Finding a target band gap among crystals of space group Cmm2

We calculate the band gap of 10 crystals of space group Cmm2 one after another, with WC in SIESTA, until one lands within 0.20 eV of 2.28 eV. The crystal structures come from an earlier relaxation with PBEsol.

The mean atomic mass of each candidate, known beforehand, appears below.

```
candidate   mean atomic mass (u)
Zr2HfNbO8                  48.49
CdCuB4H16                  10.70
Zr2HfTiO8                  44.73
HfTi2NbO8                  41.26
ZnCdB4H16                  10.78
Li4Mg2SiSn                 27.90
MgCdB4H16                   8.91
FeCo                       57.39
CaCdB4H16                   9.63
MnCdB4H16                  10.31
```

The choice follows a trend seen in earlier results for crystals of space group Cmm2. Those with a higher mean atomic mass mostly have a smaller band gap.

The search begins with CaCdB4H16, whose band gap is 4.98 eV. The value is too high. Next comes HfTi2NbO8, with a higher mean atomic mass of 41.26 u, and it gives 0.00 eV. By a straight line through the last two results, the target lies near a mean atomic mass of 26.78 u. Closest among those left is Li4Mg2SiSn with 27.90 u, and it gives 0.00 eV. The result falls short of the target. We move to a lower mean atomic mass and pick MnCdB4H16 (10.31 u), which gives 2.18 eV. The result matches the target of 2.28 eV within the tolerance. This is the crystal the search looks for.